Identifying a crystal with the target ionisation energy among films with (11-20) faces

The aim is to find, among 11 films with (11-20) faces, a crystal whose ionisation energy is within 0.1 eV of 5.8 eV. Each candidate is calculated in turn with PBE in GPAW 26.7.0.

The band gap of each candidate, known from earlier calculations, is listed below.

```json
[
  {"candidate": "PbSbAsO6(11-20)", "crystal structure": "P312", "film": "10.4 Å", "band gap (eV)": 2.46},
  {"candidate": "Ga2AsP(11-20)", "crystal structure": "R3m", "film": "11.8 Å", "band gap (eV)": 1.09},
  {"candidate": "Al3As2P(11-20)", "crystal structure": "P3m1", "film": "6.0 Å", "band gap (eV)": 0.36},
  {"candidate": "LiAlS2(11-20)", "crystal structure": "R3m", "film": "7.6 Å", "band gap (eV)": 2.59},
  {"candidate": "HfSiC2(11-20)", "crystal structure": "P3m1", "film": "6.7 Å", "band gap (eV)": 0.99},
  {"candidate": "ZnHgSe2(11-20)", "crystal structure": "P3m1", "film": "4.2 Å", "band gap (eV)": 1.96},
  {"candidate": "Ge3Sn(11-20)", "crystal structure": "P3m1", "film": "6.3 Å, H-capped", "band gap (eV)": 1.68},
  {"candidate": "MgZn2HgO4(11-20)", "crystal structure": "P3m1", "film": "6.7 Å", "band gap (eV)": 1.04},
  {"candidate": "B2SbAs(11-20)", "crystal structure": "P3m1", "film": "3.6 Å", "band gap (eV)": 0.94},
  {"candidate": "GeTe(11-20)", "crystal structure": "R3m", "film": "10.6 Å", "band gap (eV)": 0.67},
  {"candidate": "AlCuO2(11-20)", "crystal structure": "P6_3/mmc", "film": "4.3 Å", "band gap (eV)": 1.31}
]
```

For films with (11-20) faces, earlier results indicate that the ionisation energy is mostly higher where the band gap is larger. This guides the choice.

For the first candidate, GeTe(11-20), the ionisation energy is 4.9 eV. This is too low, so a crystal with a larger band gap follows: AlCuO2(11-20) (1.31 eV), which gives 4.7 eV. Against the rule of thumb, AlCuO2(11-20) moved the result away from the target. The band gap is evidently not the only factor, and the search goes on. Since the result is too low, we turn to a larger band gap and take PbSbAsO6(11-20) (2.46 eV). It gives 7.2 eV. A straight line through the last two results puts the target at a band gap of about 1.82 eV. Of those left, ZnHgSe2(11-20) (1.96 eV) comes nearest and gives 5.8 eV. This result is within tolerance of the target, so this is the crystal sought.